Calculations with PBEsol in VASP are used to find the biaxial strain in the (110) plane at which the density of Na2S (antifluorite) matches 1.98 g/cm³, with a tolerance of 0.01 g/cm³. Runs were possible at -3, -1.5, 0, +1.5 and +3 % only, and the discussion below is confined to these settings.

The search begins at +3 %, where the result is 1.82 g/cm³. At +1.5 %, the calculation gives 1.86 g/cm³. This setting was selected because the preceding value was too low and because stretching a crystal usually lowers its density. Drawing a straight line through the two most recent results, the target would be met at approximately -3.0 %. The calculation is therefore made at -3 %, the nearest available setting, and gives 1.97 g/cm³. This is sufficiently close to the target value of 1.98 g/cm³, and the search ends here.